Calculations with PBEsol in VASP locate the strain along [0001] under uniaxial stress that brings the uniaxial stress of CdHgTeSe (R3m) to -0.567 GPa, within 0.050 GPa. Values exist only at -1, -0.5, +0.5 and +1 %, with no intermediate settings.

The search starts at +0.5 %, with 0.275 GPa.

With the current value too high, the search moves to -1 %, because more stretching needs more tensile stress. This setting gives -0.541 GPa. The result matches the target of -0.567 GPa within the tolerance, so the search ends after two runs.